Finding a crystal with a target elastic constant C11 among crystals that contain antimony

Here the search runs over crystals, not settings: 10 crystals that contain antimony, each calculated in turn with SevenNet-0 in SevenNet, until one has an elastic constant C11 of 211.5 GPa within 6.0 GPa.

We start from the formation energy values of the candidates, which come from earlier calculations:

```json
[
  {"candidate": "In2SbAs", "structure": "P-4m2", "formation energy (eV/atom)": -0.1635},
  {"candidate": "Al2Ga3InSb6", "structure": "P3m1", "formation energy (eV/atom)": -0.1462},
  {"candidate": "CaIn2SbP", "structure": "P6_3mc", "formation energy (eV/atom)": -0.4821},
  {"candidate": "Li3SbO4", "structure": "I4/mmm", "formation energy (eV/atom)": -1.8336},
  {"candidate": "Al4SbAsP2", "structure": "P-42m", "formation energy (eV/atom)": -0.4562},
  {"candidate": "CoSb3", "structure": "Im-3", "formation energy (eV/atom)": -0.1842},
  {"candidate": "Al3SbAs2", "structure": "I-4m2", "formation energy (eV/atom)": -0.3826},
  {"candidate": "Mg2Sb", "structure": "antifluorite", "formation energy (eV/atom)": -0.2496},
  {"candidate": "Al2Ga4SbN5", "structure": "P3m1", "formation energy (eV/atom)": -0.6255},
  {"candidate": "GaAlSb2", "structure": "R3m", "formation energy (eV/atom)": -0.1662}
]
```

Among crystals that contain antimony, a higher formation energy mostly goes with a lower elastic constant C11, according to earlier results. This helps us choose. The calculation for GaAlSb2, the first candidate, gives 69.0 GPa. Too low. We pick a crystal with a lower formation energy, Li3SbO4 (-1.8336 eV/atom), and get 226.1 GPa. Too high. We pick a crystal with a higher formation energy, Al2Ga4SbN5 (-0.6255 eV/atom), and get 210.8 GPa. So this is the crystal we wanted, found after three runs.